For Ge4Te3S (single layer), we search for the biaxial strain in its plane that gives an ionisation energy of 4.686 eV within 0.010 eV, using MS2 in VASP 6.6.1. We take the crystal structures from relaxations carried out with PBE. The data set contains runs at 0, +0.8, +1.6 and +2.4 % only.

Starting at 0 %, the calculation gives 4.397 eV. A value that is too low at the outermost setting leaves only one direction open. The search therefore tries +0.8 % next and obtains 4.500 eV. The last two runs, joined by a straight line, point to about +2.24 %. The closest available setting, +2.4 %, gives 4.690 eV. With this result inside the tolerance, the search is complete.